Exercise: the pressure that gives TiTaNb2Ru4 (Amm2) a chosen density

Problem: for TiTaNb2Ru4 (Amm2), which pressure brings the density to 11.404 g/cm³ within 0.010 g/cm³? Each trial is a PBEsol calculation in VASP 6.6.1. The available settings are limited to 0, 2, 4 and 6 GPa.

Run 1, at 0 GPa, gives 11.227 g/cm³. With the value too low and given that pressure raises the density, the search moves to 4 GPa. Result: 11.399 g/cm³. Close enough to 11.404 g/cm³, within the tolerance. Done.